Problem: at which biaxial strain in the (001) plane does the mean nearest-neighbour distance of ZrTa2C3 (C2/m) reach 2.259 Å, to within 0.001 Å? We answer this with MACE-MPA-0 calculations in MACE. Keep in mind that calculations are available only at 0, +0.75, +1.5 and +2.25 %, so the answer has to be one of these settings.

The first run, at 0 %, gives 2.243 Å. So far the result is too low. Recall that stretching a crystal usually moves its atoms apart. Following that, we try +0.75 % next and obtain 2.251 Å. Drawing a straight line through the last two results, we expect the target at about +1.50 %. The nearest setting we can use is +1.5 %, and it gives 2.259 Å. This meets the target of 2.259 Å within the tolerance, so no further runs are needed.